### Finding the biaxial strain in its plane at which BiTeI (single layer) reaches a wanted band gap

I want the biaxial strain in its plane at which BiTeI (single layer) has a band gap of 2.11 eV, to within 0.01 eV. To find it, I run HSE06@PBE calculations in GPAW. Before these calculations, I relaxed the crystal structures with PBE. The settings available to me are -0.75, 0, +0.75 and +1.5 %, and nothing in between.

The first run, at 0 %, gives 2.05 eV. The value is below the target. To learn which direction raises it, I run a second point at +0.75 % and get 1.99 eV. I draw a straight line through the last two results. It meets the target near -0.75 %, so I run at -0.75 %, the closest setting, and get 2.11 eV. This is within the tolerance, so the search ends here after three runs.